Searching crystals of two elements for a chosen Debye temperature

The aim is to find, among 12 crystals of two elements, a crystal with a Debye temperature of 756 K, allowing 20 K. Calculations with PET-MAD-S 1.6 in UPET are done for one candidate after another.

Each candidate's mean atomic mass, known beforehand, appears in the table below.

| candidate | mean atomic mass (u) |
|---|---|
| Cu3Au (Cu3Au type) | 96.9 |
| PtRu9 (P-6m2) | 110.5 |
| HfAl2 (P6/mmm) | 77.5 |
| LaRh2 (cubic Laves) | 114.9 |
| NaCd3 (Cu3Au type) | 90.1 |
| SnO2 (rutile) | 50.2 |
| CuCl (zinc blende) | 49.5 |
| TaW3 (P2/m) | 183.1 |
| Ge3N4 (I-43d) | 39.1 |
| GeO2 (rutile) | 34.9 |
| SiO2 (rutile) | 20.0 |
| TlCl (Cmcm) | 119.9 |

Earlier results give a useful pointer here: among crystals of two elements, those with a higher mean atomic mass tend, in most cases, to have a lower Debye temperature. Starting with SnO2, we obtain a Debye temperature of 547 K. That falls short of the target, which points to a lower mean atomic mass. The next candidate is SiO2 (20.0 u), and it yields 1194 K. A linear estimate from the last two results suggests a mean atomic mass near 40.4 u. The closest remaining candidate is Ge3N4, with 39.1 u, which yields 646 K. From a linear estimate based on the last two results, the target should lie at a mean atomic mass near 35.3 u. The nearest remaining candidate, GeO2 at 34.9 u, gives 763 K. That crystal meets the target within the tolerance, so the search concludes here, having taken four runs.